Using EV93 in VASP, I went through 16 crystals of four elements one at a time to find one with an electronic permittivity of 3.89, allowing 0.10. I used structures that had been relaxed beforehand with r2SCAN. The table below lists the band gap of each candidate, taken from earlier calculations.

```
candidate   structure  band gap (eV)
CuAgBi2O4       P-6m2            0.8
SrCa3Nb2O9      P-3m1            3.3
AlGaCu2S4         I-4            1.7
SiGeSn2O8       I-4m2            2.1
Mg2Al3GaO8         Cm            4.5
CuBC4N4         P-43m            3.2
Al2CuAgO4       P-6m2            1.1
La2ZnSiO6         R-3            4.3
La2MgSiO6         R-3            4.2
Zn2AlCuTe4      I-42m            1.6
Sc2CuAgO4       P-6m2            1.9
Mg2AlGa3O8         Cm            3.3
La2CdSiO6         R-3            4.0
MgAlGaO4           Cm            3.6
Mg2AlCuTe4      I-42m            1.9
CaLa2SiO6         R-3            4.1
```

For crystals of four elements, a larger band gap had mostly gone with a lower electronic permittivity in earlier results. I chose candidates with that in mind.

The search began with Mg2AlGa3O8, for which I got 3.45. That was too low, so I took a crystal with a smaller band gap next: CuBC4N4, with a band gap of 3.2 eV. It gave 3.17. The step to CuBC4N4 led away from the target, against expectation, so the band gap did not tell the whole story. The search continued. Since the value was too low, I went for SiGeSn2O8, with a smaller band gap of 2.1 eV. It came out at 3.90. The result was within the tolerance, so the search among the crystals ended here after three runs.